# Which thickness of a film with (110) faces brings TiZn (CsCl type) to the desired surface energy

I looked for the thickness of a film with (110) faces at which TiZn (CsCl type) has a surface energy of 2.114 J/m², allowing 0.008 J/m² either way, using PBEsol in VASP 6.6.1. Only the settings 4.4, 6.6, 8.8 and 10.9 Å can be run, and no values in between.

The calculation at 8.8 Å, the first of the series, gave 2.094 J/m². The result is too low, but a single run cannot indicate the direction. A second run at 10.9 Å gave 2.114 J/m². As this is within the tolerance, no further runs were needed. The search took two runs in total.